**Finding the pressure at which CdHg3Te2S2 (P4/mmm) reaches a target mean nearest-neighbour distance**

I looked for the pressure that brings the mean nearest-neighbour distance of CdHg3Te2S2 (P4/mmm) to 2.80 Å, within 0.01 Å, using PBE in VASP 6.6.1 and trying one setting after another. Runs are possible only at 0, 1.5, 3 and 6 GPa, so that is the set of settings to choose from.

At 0 GPa, the first calculation came out at 2.87 Å. The value so far was too high, and since pressure usually brings the atoms closer together, the next setting had to lie on the side that corrects this. I chose 1.5 GPa, which gave 2.85 Å. A linear estimate from the last two runs gives roughly 5.3 GPa, and since 6 GPa is the nearest available setting, I ran that and obtained 2.81 Å. Since this lies within the tolerance, the search was complete after three runs.

Here are all the runs I just described, in the order I made them:

```
pressure (GPa)  mean nearest-neighbour distance (Å)
0                                              2.87
1.5                                            2.85
6                                              2.81
```